For LuYSi2O7 (C2), which pressure brings the band gap to 4.781 eV, give or take 0.004 eV? We find out by running PBEsol in GPAW. In this set of calculations, runs are possible at 0, 1.5, 3, 4.5 and 6 GPa and nowhere in between.

Starting at 4.5 GPa, we obtain 4.800 eV. The value is too high, and one run alone does not show the direction, so we add a run at 6 GPa. Result: 4.812 eV.

From a linear estimate, the target should lie near 2.1 GPa. The closest setting available is 1.5 GPa, giving 4.760 eV. Drawing a straight line through the last two results, we expect the target at about 3.3 GPa. At 3 GPa, the nearest setting we can use, the result is 4.782 eV. This lands close enough to 4.781 eV, and we stop.